The question is which thickness of a film with (001) faces brings the mean nearest-neighbour distance of TiN (rock salt) to 2.084 Å, within 0.001 Å. Each run uses PET-OMat-S in UPET 0.3.1. The search is limited to runs at 6.3, 10.4, 14.6 and 18.8 Å.

At 6.3 Å, the result is 2.073 Å.

The first run sat at the edge of the settings and fell short. Only one side is left to try. 14.6 Å comes next and yields 2.084 Å. That is close enough to 2.084 Å, within tolerance, so no further run is made.